Using rigid-ion Morse in LAMMPS, I searched for the pressure at which GeO2 (rutile) has a mean nearest-neighbour distance of 1.8725 Å, to within 0.0020 Å. The available runs cover 0, 4, 8 and 12 GPa and nothing in between.

The first run, at 0 GPa, gives 1.8961 Å.

At this point the value was too high, and it is known that pressure usually brings the atoms closer together. Following that, I tried 8 GPa, which gave 1.8720 Å.

That is within the tolerance, so I ended the search here after two runs.